# Setting the lattice parameter b of ZrHfW2Mo2 (Imm2) by varying the pressure

The aim is a lattice parameter b of 5.3921 Å for ZrHfW2Mo2 (Imm2), within 0.0030 Å. The pressure required is searched for with r2SCAN in VASP. Calculations are available for 0, 3, 6 and 9 GPa only.

A first run at 3 GPa gives 5.3682 Å.

It is known that pressure usually shortens the lattice parameters. As the current value is too low, 0 GPa is run next and gives 5.3910 Å.

The target of 5.3921 Å is met within the tolerance, and the search is stopped.